# Which of the crystals of space group Amm2 has the wanted Debye temperature

Among 12 crystals of space group Amm2, one is sought whose Debye temperature lies within 9.0 K of 465.7 K. Candidates are calculated one after the other, using SevenNet-l3i5 in SevenNet.

The mean atomic mass of each candidate is already known and listed below.

```
candidate    mean atomic mass (u)
Al2In2As3P                     67
Nb7WCN5                        65
Ga4SbP3                        62
Zr3NbO8                        41
V3Rh5                          83
MnFe6Co                        56
Y2AlFe2Sb                      73
In4As3P                        89
Sr2ScTaO6                      50
Hf2Co4SiGe3                    84
Zn3GaNi3Sb                     70
NiPd5Ge3                       90
```

Earlier results for crystals of space group Amm2 show that a higher mean atomic mass mostly goes with a lower Debye temperature. This guides the choice of candidates. Starting with Hf2Co4SiGe3 gives 279.8 K. The value falls short. Moving to a lower mean atomic mass, the next candidate is Sr2ScTaO6 (50 u). It gives 463.0 K. This crystal is the match. The search took two runs.